# The strain along [1-100] under uniaxial stress that gives Ti (P6/mmm) a chosen minimum optical phonon frequency

Runs with spline MEAM in LAMMPS search for the strain along [1-100] under uniaxial stress that brings the minimum optical phonon frequency of Ti (P6/mmm) to 136.56 cm⁻¹, within 0.60 cm⁻¹. At -2.4, -1.2, 0, +1.2 and +2.4 % a run is possible, and at no other setting.

At 0 %, the first result is 132.69 cm⁻¹.

Below target. A second run at -1.2 % is needed to see the direction, and it gives 136.47 cm⁻¹. That is within the tolerance of the target, so the search ends.